**Search among crystals of space group R3m that contain gallium for a wanted elastic constant C33**

We searched 16 crystals of space group R3m that contain gallium for one with an elastic constant C33 of 33.95 GPa, within 6.00 GPa, calculating the elastic constant C33 of each candidate in turn with PET-MAD-S 1.6 in UPET. The formation energy of each candidate was already known from earlier calculations and is listed below.

```
candidate       formation energy (eV/atom)
CaScGaN2                           −1.1715
Ga3InSb2P2                         −0.2857
K2Mg3Ga3                            0.1361
GaAlN2                             −1.1545
Al2Ga2InAs5                        −0.4826
Al3GaIn4Sb4As4                     −0.3358
Ga4BSb3As2                         −0.1354
Ga5As4P                            −0.4545
GaIn6P7                            −0.3785
Al2Ga2InP5                         −0.5568
Ga4InAs3P2                         −0.4346
GaIn6Sb7                           −0.2290
AlGa3SbP5                          −0.3288
Al2Ga2InSb5                        −0.2340
Ga4P3N                             −0.3718
Ga7AsP6                            −0.5055
```

For crystals of space group R3m that contain gallium, earlier results had shown that the formation energy and the elastic constant C33 mostly moved in opposite directions, with a higher formation energy giving a lower elastic constant C33. We relied on this when choosing.

Ga3InSb2P2 was taken first, and its elastic constant C33 came out at 119.56 GPa.

The result was above the target, and we moved to a higher formation energy with Ga4BSb3As2 (−0.1354 eV/atom), which gave 138.62 GPa.

Against expectation from the rule of thumb, the value for Ga4BSb3As2 moved away from the target, so other factors besides formation energy played a part. The search was continued. Because the last result was too high, K2Mg3Ga3, with a higher formation energy of 0.1361 eV/atom, was calculated next and gave 32.99 GPa.

That result matched 33.95 GPa within the tolerance, so the search stopped after three runs.